The aim of this search is to find the share of Nb replaced by V at which the mean nearest-neighbour distance of TaNbN2 (P31m) reaches 2.021 Å, within 0.003 Å. The question is answered with PBE calculations in SIESTA. Only the settings 0, 33.3, 66.7 and 100 % are available for the runs.

As a starting point, a run at 0 % yields 2.093 Å. The search began at one of the two extreme settings, and the value obtained there was too high. This leaves only the settings on a single side as options, and 66.7 % was run next. It gave 2.037 Å. The last two runs define a straight line that crosses the target at about 86 %. Of the available settings, 100 % is closest, and it yields 2.023 Å. This is within the tolerance, and the search ends here after three runs.